Using PBEsol in VASP 6.6.1, we look for the share of Na replaced by Li that brings the volume per atom of NaI (rock salt) to 25.624 Å³, within 0.400 Å³. Calculations are available at 0, 25, 75 and 100 % and at no other settings.

At 0 %, the first run gives a value of 32.891 Å³. The first run was made at an extreme setting, and the result was above the target. This leaves settings on one side only. We therefore try 75 % next and obtain 27.736 Å³. The direction is right and the step too small. The next run, at 100 %, gives 25.703 Å³. With 25.703 Å³ at 100 %, the target is reached, and the search is complete.